The aim is to establish, by PBEsol calculations in VASP, the biaxial strain in the (001) plane at which the volume per atom of In3AsP2 (Cm) equals 25.6 Å³ to within 0.1 Å³. The settings that can be calculated are -3, -2, -1 and 0 %. Values in between cannot be run.

Starting at 0 %, the value obtained is 26.3 Å³. It is known that stretching a crystal usually gives it more volume. As the present value is too high, the next run uses -2 %, which returns 25.6 Å³. This meets the target of 25.6 Å³ within tolerance. The search is complete after two runs.